Using PET-OMAD-S in UPET, we look for the biaxial strain in the (100) plane that brings the volume per atom of CsTlP2S6 (Imm2) to 27.19 Å³, with a tolerance of 0.10 Å³. The available settings are limited to -2.4, -1.2, 0, +1.2 and +2.4 %.

At 0 %, the first calculation yields 26.88 Å³.
Our current value is too low, and stretching a crystal usually gives it more volume. The search therefore moves to +2.4 %, which gives 27.96 Å³.
A linear estimate from the last two runs points to about +0.7 %. The nearest setting we can use is +1.2 %, and it gives 27.39 Å³.
Neither 0 % nor +1.2 %, which are neighbours among the settings, gives a result within the tolerance, although the target of 27.19 Å³ lies between their results. The closest is +1.2 %, with 27.39 Å³. A straight line between the two points reaches the target at about +0.7 %.